Target: volume per atom of CoIrSi2 (P2_1) equal to 11.955 Å³, tolerance 0.006 Å³. Variable: strain along [001] under uniaxial stress. Method: PBEsol. Program: VASP 6.6.1. Runs are available only at the following settings: -1.2, 0, +1.2 and +2.4 %.

The first run is made at 0 % and gives 11.996 Å³.

Because stretching a crystal usually gives it more volume, and the value obtained so far is too high, the search moves to -1.2 %. This run gives 11.959 Å³.

This value lies within the tolerance around the target of 11.955 Å³, so the search stops here.